**Finding a target elastic constant C11 among crystals of space group P3m1 that contain bromine**

The target is an elastic constant C11 of 116.9 GPa, with a tolerance of 4.0 GPa. The candidates are 12 crystals of space group P3m1 that contain bromine. The elastic constant C11 comes from PBE+D3(BJ) calculations in VASP 6.6.1, one crystal at a time.

Earlier calculations provide these values of the formation energy:

```
candidate  formation energy (eV/atom)
TiPBr                         -0.8831
Sn2I3Br                       -0.8641
Ca2BrCl3                      -2.4681
Mg2BrCl3                      -1.9253
Ca2I3Br                       -2.0303
NaInBr4                       -1.0005
PtAsBr                        -0.3257
Sr2I3Br                       -2.0964
Mg2IBr3                       -1.6263
PtPBr                         -0.2964
Zn2BrN                        -0.2198
Cd2BrCl3                      -1.1517
```

Among crystals of space group P3m1 that contain bromine, those with a higher formation energy mostly have a higher elastic constant C11. The search uses this as a guide.

1. The first run is for NaInBr4. Its elastic constant C11 is 37.0 GPa.
2. Too low. Zn2BrN is chosen next for its higher formation energy of -0.2198 eV/atom. The result is 133.4 GPa.
3. The last two points, joined by a straight line, reach the target near a formation energy of -0.3534 eV/atom. PtAsBr is the nearest candidate left (-0.3257 eV/atom). It gives 104.2 GPa.
4. The value falls short. Moving to a higher formation energy, the next candidate is PtPBr (-0.2964 eV/atom). It gives 117.4 GPa.

The crystal meets the target. No further candidates are needed.